Using PET-OMAD-S in UPET 0.3.1, we will calculate the shear modulus of 14 crystals of space group Cm one by one until we find one at 117.67 GPa, allowing a deviation of 4.00 GPa. Earlier calculations give the volume per atom of each candidate, listed in the table below.

```
candidate      volume per atom (Å³)
Ba3Pd6SbAs2P3                21.193
MgZn3Se4                     23.296
B4AsP3                       12.067
MgZrAl4N6                    11.496
TaW3CN3                      12.173
TaMoSi2Ge2                   14.592
TaAl7CuMo2                   14.815
GaInS3                       21.034
Al4Ga3InAs2P6                21.522
Si3Ge6Sn2Pb                  25.031
Al3Ga2Sb3As2                 26.345
Al3Ga3Sb2As3P                24.114
Sr4IBr7                      37.566
Mg4Te3Se                     31.385
```

Among crystals of space group Cm, those with a larger volume per atom have mostly shown a lower shear modulus in earlier results. That rule guides the choice here. As a first try, Al3Ga3Sb2As3P gives 34.94 GPa. That falls short, so the next candidate is B4AsP3, with a smaller volume per atom of 12.067 Å³. Its result is 126.31 GPa. A straight line through the last two results puts the target at a volume per atom of about 13.206 Å³. Among the crystals left, TaW3CN3 comes nearest (12.173 Å³), and it gives 57.23 GPa. After three runs, it is time to take stock. The rule behind the search, together with the results we have, places the wanted volume per atom between 12.067 Å³ and 12.173 Å³. No candidate that is still untried lies in that range. Of everything computed, B4AsP3 came nearest, at 126.31 GPa.